### Screening crystals of space group C2/m by longitudinal speed of sound

Here we go through 17 crystals of space group C2/m, calculating the longitudinal speed of sound of one at a time with GFN1-xTB in tblite, until one reaches 5.754 km/s within 0.200 km/s.

Below, each candidate is shown with its mean atomic mass, which is known beforehand.

| candidate | mean atomic mass (u) |
|---|---|
| IrRu3O8 | 51.95 |
| Si4Sn | 46.21 |
| Ti5C2N3 | 30.54 |
| CrW7 | 167.36 |
| TiRu3O8 | 39.92 |
| SiSn | 73.40 |
| CdPb5Se6 | 135.19 |
| NbW6 | 170.85 |
| Ru3PbO8 | 53.20 |
| Ti2VCN2 | 31.12 |
| V3CN2 | 32.14 |
| Si5Sn | 43.19 |
| Ga4SnO8 | 40.43 |
| HfTi3C4 | 46.27 |
| Ti5CN4 | 30.74 |
| TaW6 | 183.43 |
| Ti5MoC6 | 33.95 |

For crystals of space group C2/m, earlier results suggest that as the mean atomic mass rises, the longitudinal speed of sound tends to fall. That helps in choosing which candidate to try.

Our first choice is TiRu3O8, with a result of 6.027 km/s. Too high, so we pick a higher mean atomic mass. For HfTi3C4, with 46.27 u, we get 7.355 km/s. The rule of thumb fails for HfTi3C4, whose result lies further from the target. So the mean atomic mass is only part of the story, and we go on. We need a lower value, so we choose SiSn with its higher mean atomic mass of 73.40 u. It gives 4.685 km/s. A straight line through the last two results puts the target at a mean atomic mass of about 62.54 u. Of the crystals left, Ru3PbO8 comes nearest, at 53.20 u, and gives 5.269 km/s. The result is below the target. Next is IrRu3O8, with a lower mean atomic mass of 51.95 u, which gives 5.703 km/s. So this is the crystal that matches the target of 5.754 km/s, and the search ends.